A bulk modulus of 222.3 GPa, within 6.0 GPa, is the target for a search among 14 crystals of 5 elements. Each candidate is calculated in turn with MACE-MPA-0 in MACE. The formation energy of each candidate is known from earlier calculations and is listed below.

| candidate | structure | formation energy (eV/atom) |
|---|---|---|
| BaNaTiBiO6 | F-43m | −2.18 |
| BaSrZrTiO6 | Pmm2 | −3.31 |
| Sr4Ti2TaNbO12 | I4/mmm | −3.16 |
| Zn4AsPH2O10 | P1 | −1.69 |
| LaLuCu2Te2O2 | P4mm | −1.90 |
| Al4GaIn2As6P | Cm | −0.40 |
| ZrHfTi2Cr2N6 | C2 | −1.29 |
| MgAlGa3CdSe8 | R3m | −0.64 |
| Ni2Pd2PtRuSi3 | Amm2 | −0.59 |
| NaTaNbAgO6 | R3 | −2.37 |
| Mg3CdSiSnO8 | R3m | −2.34 |
| GaCuHg2Se3S | Cc | −0.34 |
| TiNbSiGeO8 | I-4m2 | −2.54 |
| SrHfZnCd3Sb4 | Pm | −0.24 |

Earlier results for crystals of 5 elements show that those with a higher formation energy mostly have a lower bulk modulus. For crystals of 5 elements, this is used to guide the choice. For Ni2Pd2PtRuSi3, the first candidate, a bulk modulus of 181.6 GPa is obtained. As the last value lies below the target, ZrHfTi2Cr2N6, with a lower formation energy of −1.29 eV/atom, follows. It yields 219.7 GPa. The crystal sought is thereby found, and no further candidates are examined.